# The biaxial strain in the (001) plane required for a chosen minimum direct gap in CaSO4 (Cmcm)

We wish to determine the biaxial strain in the (001) plane for which CaSO4 (Cmcm) has a minimum direct gap of 7.499 eV, allowing a tolerance of 0.010 eV. Each trial is a calculation with r2SCAN, carried out in VASP. Calculations are available only at the following settings: -2.4, -1.6, -0.8 and 0 %.

At 0 %, the initial run gives 7.408 eV. The first run was placed at one end of the range of settings, and its result came out too low. Only settings on one side are left to try, so the search moves to −0.8 %, which gives 7.504 eV. The result is within the tolerance, so the target of 7.499 eV is met and no further runs are needed. Interpolated between the runs, the setting for exactly 7.499 eV is about −0.758 %.